A search among crystals that contain calcium for a given band gap

The question here is which of 16 crystals that contain calcium has a band gap of 0.624 eV, within 0.100 eV, where the band gap is calculated with LDA in FLEUR one candidate at a time. The crystal structures used here had been relaxed beforehand with PBEsol.

We already have the mean atomic mass for all candidates, and it is listed here.

| candidate | structure | mean atomic mass (u) |
|---|---|---|
| CaMg2Bi2 | P-3m1 | 101.3 |
| Ca2MgHgPd | Imm2 | 82.3 |
| Ca2Pb | antifluorite | 95.8 |
| CaGaSiH | P3m1 | 34.7 |
| CaSn3Se2S2 | P4/mmm | 77.3 |
| CaMg2N2 | P-3m1 | 23.3 |
| CaHg | CsCl type | 120.3 |
| CaMn2Se3 | P-3m1 | 64.5 |
| BaCaZrHfO6 | F-43m | 54.3 |
| Ca3AuN | Pm-3m | 66.2 |
| CaMg2Sb2 | P-3m1 | 66.4 |
| Ca4Sb2Se | P-6m2 | 69.0 |
| Ca2PH | P3m1 | 28.0 |
| CaCd | CsCl type | 76.2 |
| CaF2 | fluorite | 26.0 |
| Ca2ZrHfO6 | Fm-3m | 44.6 |

For crystals that contain calcium, earlier results suggest that the mean atomic mass and the band gap mostly move in opposite directions, so those with a higher mean atomic mass tend to have a smaller band gap. This guides the choice.

For Ca2ZrHfO6, the first candidate, the calculation yields 3.398 eV. The target lies below this value. The next crystal should have a higher mean atomic mass, and Ca2MgHgPd, at 82.3 u, is chosen. Its result is 0.000 eV. A straight line through the last two results puts the target at a mean atomic mass of about 75.4 u. Of the remaining candidates, CaCd comes nearest with 76.2 u, and it gives 0.000 eV. Below target. A candidate with a lower mean atomic mass is taken: CaMg2Sb2, mean atomic mass = 66.4 u, giving 0.687 eV. Since the result agrees with the target value, 0.624 eV, within the tolerance, this is the crystal we wanted.